This search looks for a Fermi velocity of 3.719 ×10⁵ m/s, within 0.400 ×10⁵ m/s, among 9 elemental crystals. Each candidate is calculated in turn, using SG4 in VASP 6.6.1. Below is the volume per atom for each candidate. These values come from earlier calculations.

```
candidate  structure  volume per atom (Å³)
Ti               hcp                 16.76
Pd               fcc                 14.53
Ti            P6/mmm                 16.53
Pd               hcp                 14.59
Mo               bcc                 15.35
Sn          I4_1/amd                 26.57
Pt              Cmcm                 15.08
Au               hcp                 16.95
Pd              R-3m                 14.56
```

The choice follows a trend seen in earlier results for elemental crystals. When the volume per atom is larger, the Fermi velocity is mostly higher too.

1. The search begins with Pd (hcp), which gives 2.516 ×10⁵ m/s.
2. Below the target, so we move to a larger volume per atom. Mo has 15.35 Å³ and gives 8.016 ×10⁵ m/s.
3. This is too high. So a crystal with a smaller volume per atom is next: Pt, with 15.08 Å³. It gives 3.912 ×10⁵ m/s.

This crystal is the match. The search took three runs.